# Matching a wanted elastic constant C44 within crystals that contain zinc

We search 10 crystals that contain zinc for an elastic constant C44 of 17.39 GPa, within 1.00 GPa. Each candidate is calculated in turn with SevenNet-0 in SevenNet 0.13.0. Earlier calculations give the formation energy of each candidate. The table lists these values.

```
candidate           formation energy (eV/atom)
Zn5PbSe6 (P3m1)                          −0.66
NbVZn6 (P4/mmm)                          −0.10
Mg4Zn4Se3S5 (R3m)                        −1.04
Zn5HgSe2S4 (P3m1)                        −0.65
YZnGaO4 (R3m)                            −2.37
MgZn5Cd2Se8 (P3m1)                       −0.75
Zn2CdHgS4 (P3m1)                         −0.56
Zn2GaPt (F-43m)                          −0.30
MgZnSn2O6 (R3)                           −1.84
ZnCuSi (P-62m)                            0.05
```

Earlier work on crystals that contain zinc shows a trend. A higher formation energy mostly comes with a lower elastic constant C44. The next candidate is chosen with this in mind.

The search begins with ZnCuSi, which gives an elastic constant C44 of 3.45 GPa. The value falls short of the target. A lower formation energy is called for. Zn2CdHgS4 has −0.56 eV/atom and gives 17.29 GPa. This is the crystal that was sought.